The aim is to find the pressure at which HfTi2NbO8 (Pmmm) has a volume per atom of 10.7 Å³, within 0.1 Å³. The volume per atom is calculated with rev-vdW-DF2 in CP2K. Only the settings 0, 4, 8 and 16 GPa are accessible to the calculations.

At 0 GPa, the first calculation yields 11.4 Å³. So far the result is too high. It is known that pressure lowers the volume per atom. The next setting is therefore 4 GPa, and it yields 11.2 Å³.

The last two runs define a straight line that meets the target at about 14.0 GPa. At 16 GPa, the nearest setting available, the result is 10.7 Å³. With this result inside the tolerance of the target, the search is complete.

The table below lists all runs described above in the order in which they were carried out.

| pressure (GPa) | volume per atom (Å³) |
|---|---|
| 0 | 11.4 |
| 4 | 11.2 |
| 16 | 10.7 |